We look for a crystal with an electron affinity of 4.82 eV, give or take 0.04 eV, among 9 films with (11-20) faces. The calculations use PBEsol in SIESTA and are done for one candidate at a time. A relaxation with PBE preceded these calculations and provided the crystal structures. We start from known values. The band gap of each candidate has been calculated before, and the table shows the results.

| candidate | crystal structure | film | band gap (eV) |
|---|---|---|---|
| AgInTe2(11-20) | R3m | 9.3 Å | 0.57 |
| InBPN(11-20) | R3m | 10.2 Å | 0.27 |
| ZnSiN2(11-20) | P3m1 | 4.6 Å | 1.19 |
| SrMg2N2(11-20) | P-3m1 | 3.6 Å | 0.70 |
| BeGeAs2(11-20) | R3m | 9.7 Å | 0.23 |
| AlGaAsN(11-20) | R3m | 5.3 Å | 0.51 |
| AlGa2As3(11-20) | P3m1 | 4.1 Å | 1.77 |
| HgSnPN(11-20) | P3m1 | 3.9 Å | 1.35 |
| Ga2In3AsP4(11-20) | R3m | 8.2 Å | 1.31 |

For films with (11-20) faces, earlier results suggest that the electron affinity tends to be smaller when the band gap is larger. We let this guide the search.

We start with HgSnPN(11-20). The calculation gives 3.62 eV.

Too low. We therefore choose AgInTe2(11-20), whose band gap is smaller (0.57 eV), and find 4.43 eV.

We are below the target, so we move to InBPN(11-20), with a smaller band gap of 0.27 eV. Its result is 4.37 eV.

Here the guide fails, since InBPN(11-20) moved away from the target. The band gap is only part of the story, so we keep searching. We are below the target, so we move to BeGeAs2(11-20), with a smaller band gap of 0.23 eV. Its result is 4.84 eV.

This crystal meets the requirement, and we stop here after four runs.